### Screening of crystals that contain thallium for a chosen minimum direct gap

Which of 9 crystals that contain thallium has a minimum direct gap of 0.487 eV, within 0.060 eV? We calculate minimum direct gap for one candidate at a time, at the WC level with GPAW 26.7.0. Before the present calculations, each structure was relaxed with PBE. The table below lists the known mean atomic mass of every candidate.

| candidate | structure | mean atomic mass (u) |
|---|---|---|
| VTl3Se4 | I-43m | 122.50 |
| LiTlBr2 | P4/mmm | 92.78 |
| Tl2CdSnTe4 | I-42m | 143.78 |
| NaLi4Tl3S4 | P-43m | 66.01 |
| TiTl2CdTe4 | I-42m | 134.93 |
| NbVTl6O8 | Amm2 | 93.63 |
| Tl2CdGeTe4 | I-42m | 138.03 |
| Tl6TeO6 | R-3 | 111.53 |
| TaNbTl6O8 | Amm2 | 101.76 |

Earlier results for crystals that contain thallium indicate that those with a higher mean atomic mass mostly have a smaller minimum direct gap, which is used to guide the search.

First in line is NaLi4Tl3S4, with a minimum direct gap of 1.337 eV.

A higher mean atomic mass is needed, and TaNbTl6O8 (101.76 u) is calculated next, returning 1.074 eV.

Next is TiTl2CdTe4, whose mean atomic mass of 134.93 u is higher. Its result is 0.995 eV.

Since the value is too high, Tl2CdSnTe4 is tried next, having a higher mean atomic mass of 143.78 u. It yields 0.495 eV.

Since this agrees with the target of 0.487 eV, the search ends with this crystal.